Matching a target mean nearest-neighbour distance in HfPtTe2Se2 (P2/m) by varying the pressure

This search looks for the pressure that brings the mean nearest-neighbour distance of HfPtTe2Se2 (P2/m) to 2.628 Å, with a tolerance of 0.001 Å, using r2SCAN+D3(BJ) calculations run in VASP. Only the settings 0, 1, 2 and 4 GPa were available for the runs.

The first run, at 0 GPa, gives 2.632 Å. Because pressure usually brings the atoms closer together, a result that is too high tells us which side of the range to try next. We therefore choose 2 GPa and obtain 2.624 Å.

From a straight line through the latest two values, the target falls at roughly 1.0 GPa. Running the nearest setting, 1 GPa, gives 2.627 Å. The search is therefore complete after three runs.

For reference, every run from the preceding steps is collected here in chronological order.

| pressure (GPa) | mean nearest-neighbour distance (Å) |
|---|---|
| 0 | 2.632 |
| 2 | 2.624 |
| 1 | 2.627 |